At which share of Ga replaced by Ge does GaP (zinc blende) reach a lattice parameter a of 5.4874 Å, within 0.0020 Å? We answer that by running r2SCAN calculations in the unnamed code. Keep in mind that the choices are 0, 6.25, 12.5 and 25 %. We can't do a run at any other setting.

At 12.5 %, the result is 5.4661 Å. The value is below the target, but one run doesn't tell us which way to move. At 6.25 % we get 5.4569 Å. The linear estimate from the last two runs puts the target at about 27.0 %. At 25 %, the nearest option, we get 5.4878 Å. This is close enough to 5.4874 Å, within the tolerance, so the search is done after three runs.

For reference, this is the full list of runs, kept in the order we ran them.

| share replaced (%) | a (Å) |
|---|---|
| 12.5 | 5.4661 |
| 6.25 | 5.4569 |
| 25 | 5.4878 |